Finding the share of Sr replaced by Ca that gives Sr (fcc) a chosen transverse speed of sound

Using UPET with PET-OMAD-S, we search for the share of Sr replaced by Ca giving Sr (fcc) a transverse speed of sound of 1.70 km/s, within 0.04 km/s. Only the settings 0, 33.3, 66.7, 83.3 and 100 % are available for runs.

Starting at 100 %, the calculation yields 2.26 km/s. Starting from an extreme setting left just one direction open once the first value proved too high. Next in line is 83.3 %, which yields 2.06 km/s. Drawing a straight line through the last two points puts the target near 53 %. We run the closest available setting, 66.7 %, and get 1.90 km/s. From a straight line through the two latest results, the target should lie near 46 %. The closest setting, 33.3 %, gives 1.67 km/s. This lies within the tolerance of the target, so the search ends after four runs.